The pressure is sought at which the density of GeBi2Te4 (R-3m) comes to 7.639 g/cm³, to within 0.060 g/cm³. Runs use rVV10 with the unnamed plane-wave code. The answer is limited to the computed settings, which are 0, 2, 4 and 8 GPa.

The search begins at 0 GPa with a result of 7.001 g/cm³. The last result is too low. As pressure raises the density, the next candidate is 4 GPa, whose run gives 7.631 g/cm³. With this run the target of 7.639 g/cm³ is reached within the tolerance, after two runs in all.